This run series determines the biaxial strain in the (001) plane at which the band gap of BaSrTi2O6 (Fm-3m) reaches 2.125 eV, within 0.005 eV. Each run is an r2SCAN calculation in VASP 6.6.1. Calculations are restricted to the settings 0, +0.5, +1 and +1.5 %.

Run one uses +0.5 %. It yields 2.189 eV. The value is too high. One run is not enough to know which way to go. A second run at +1 % provides this. It gives 2.157 eV.

Fitting a straight line to the last two runs gives an estimate of +1.50 %. The run is made at +1.5 %, the nearest available setting. The result is 2.126 eV. The target of 2.125 eV is reached within the tolerance. The search stops after three runs.

All runs from this workflow are collected in the following table. They appear in the order of execution.

| strain (%) | band gap (eV) |
|---|---|
| 0.5 | 2.189 |
| 1 | 2.157 |
| 1.5 | 2.126 |